**Finding the pressure that gives SrCaO2 (R-3m) the volume per atom we want**

The question here is simple: which pressure gives SrCaO2 (R-3m) a volume per atom of 15.38 Å³, to within 0.05 Å³? We answer it step by step with PBE calculations in SIESTA 5.4.2. Runs are possible at 0, 2, 4 and 6 GPa, and at no other settings in between or beyond these.

Our first calculation is at 0 GPa. The result is 15.79 Å³. So far the value is too high. Since pressure lowers the volume per atom, the next setting to try is 2 GPa, which gives 15.48 Å³. The last step went the right way but not far enough, so we go further, to 4 GPa. This gives 15.21 Å³. Between the neighbouring settings 2 GPa and 4 GPa, the result passes the target of 15.38 Å³, yet neither lands within the tolerance. The search therefore ends without a match. The nearest result is 15.48 Å³, for 2 GPa, and interpolating in a straight line puts the target at about 2.7 GPa.

For reference, here are all of the runs from this example, in the order we made them.

| pressure (GPa) | volume per atom (Å³) |
|---|---|
| 0 | 15.79 |
| 2 | 15.48 |
| 4 | 15.21 |